# Screening crystals of space group Pnma that contain oxygen by band gap

The task is to pick from 13 crystals of space group Pnma that contain oxygen the one whose band gap is 4.3 eV, to within 0.2 eV. Each candidate in turn is calculated with PBE, using VASP.

The formation energy of every candidate is known from earlier calculations. The table lists them.

```
candidate  formation energy (eV/atom)
Al2SiO5                        -2.943
LiNbO3                         -2.532
In2O3                          -1.361
GaInO3                         -1.639
CaCO3                          -2.295
In2SiO5                        -1.995
MgSiO3                         -2.619
TeO3                           -0.797
Li2HIO                         -1.508
BeAl2O4                        -2.966
NaCdAsO4                       -1.466
CaSO3                          -2.134
AlHO2                          -2.303
```

Among crystals of space group Pnma that contain oxygen, those with a higher formation energy mostly have a smaller band gap, according to earlier results. The search follows this.

The first calculation, for MgSiO3, gives a band gap of 5.4 eV.

We need to come down, so we choose CaCO3, whose formation energy is higher, at -2.295 eV/atom. This gives 4.7 eV.

The last two results, joined by a straight line, point to a formation energy of about -2.110 eV/atom. Nearest among the remaining crystals is CaSO3, with -2.134 eV/atom. Its result is 4.4 eV.

The target was 4.3 eV, and this crystal meets it. We stop after three runs.